Finding the right share of Ni replaced by Pt for a target longitudinal speed of sound in AlNi3 (Cu3Au type)

Using PBEsol in the unnamed code, I looked for the share of Ni replaced by Pt at which the longitudinal speed of sound of AlNi3 (Cu3Au type) equals 4.732 km/s to within 0.050 km/s. I could only run the calculations at 0, 16.7, 50, 83.3 and 100 %, so the answer has to come from those settings.

I started at 83.3 % and got 4.883 km/s. Since the value is too high and one run cannot show the direction, I added a run at 100 %. It gives 4.761 km/s. That is close enough to the target of 4.732 km/s, so the search ends after two runs.